This section determines, by PBEsol calculations in VASP, the strain along [0001] under uniaxial stress that brings the transverse strain of TiSiC2 (P3m1) to 0.6 % within 0.1 %. Only the settings -2, -1, +1 and +2 % can be computed.

Starting at -1 %, the result is 0.3 %.
The setting -2 % is chosen next, since the value so far is too low and a crystal that is stretched in one direction usually shrinks across it. The calculation at -2 % gives 0.6 %.
With this result the target of 0.6 % is reached within the tolerance, and the search stops.